**Screening crystals of space group I-42d for a crystal with a given band gap**

We search among 11 crystals of space group I-42d for a crystal with a band gap of 0.66 eV, within 0.09 eV. We calculate the band gap for one candidate at a time with WC in FLEUR. All calculations use structures that we first relax with HSE06. All candidates come with a known mean atomic mass, given in the following table.

```json
[
  {"candidate": "AlAgSe2", "mean atomic mass (u)": 73.2},
  {"candidate": "GeS2", "mean atomic mass (u)": 45.6},
  {"candidate": "GaCuTe2", "mean atomic mass (u)": 97.1},
  {"candidate": "Al2GeSe", "mean atomic mass (u)": 51.4},
  {"candidate": "CdGeP2", "mean atomic mass (u)": 61.7},
  {"candidate": "AlAuS2", "mean atomic mass (u)": 72.0},
  {"candidate": "BeGeN2", "mean atomic mass (u)": 27.4},
  {"candidate": "Ga2GeS", "mean atomic mass (u)": 61.0},
  {"candidate": "CuInS2", "mean atomic mass (u)": 60.6},
  {"candidate": "ScAgS2", "mean atomic mass (u)": 54.2},
  {"candidate": "BeGeP2", "mean atomic mass (u)": 35.9}
]
```

The choice of candidates follows a trend seen in earlier results for crystals of space group I-42d. In these, a higher mean atomic mass usually comes with a smaller band gap. We start with ScAgS2 and obtain a band gap of 1.76 eV. The value exceeds the target. We therefore choose AlAuS2, whose mean atomic mass is higher at 72.0 u, and obtain 0.72 eV. AlAuS2 meets the target with 0.72 eV, after two runs.